Among 13 crystals of three elements, one with an effective electron mass of 0.156 mₑ within 0.030 mₑ is sought. Candidates are calculated one after another using WC in SIESTA. The crystal structures were relaxed beforehand with PBE.

From earlier calculations, the candidates have the following values of band gap.

| candidate | band gap (eV) |
|---|---|
| ZrHf3O8 (P-1) | 4.294 |
| Si3Ge3N8 (R-3m) | 1.429 |
| Ga6P5N (P31m) | 0.498 |
| GaAlN2 (Pmn2_1) | 2.785 |
| Ba2Bi2O5 (P2_1/c) | 2.018 |
| Si2SnC3 (Cm) | 0.810 |
| CaHfO3 (cubic perovskite) | 3.550 |
| ZrSi5N8 (I-4) | 3.170 |
| Mg6ZnS7 (R-3m) | 1.885 |
| MgZn7O8 (Pm) | 1.063 |
| Zr3HfO8 (Amm2) | 4.015 |
| Ga6PN5 (P31m) | 1.140 |
| Na2CO3 (P6_3/mmc) | 3.241 |

Earlier results for crystals of three elements show that those with a larger band gap mostly have a larger effective electron mass. This trend guides the choice of candidates. The search begins with ZrHf3O8, whose effective electron mass comes out as 0.879 mₑ. A result above the target calls for a crystal with a smaller band gap. The next candidate, Ga6PN5 (1.140 eV), gives 0.131 mₑ. This crystal is therefore the one sought, and the search ends.